The question is at which biaxial strain in the (100) plane the mean nearest-neighbour distance of TiWO4 (Cmmm) comes to 1.984 Å, within 0.001 Å. It is settled by PBE calculations run in SIESTA. Calculations are available at -1.5, -1, -0.5 and 0 % and at no other settings.

The first run, at 0 %, gives 1.989 Å. Stretching a crystal usually moves its atoms apart. With the current value too high, that points to -0.5 %, which gives 1.984 Å. Close enough to 1.984 Å, and the search stops here.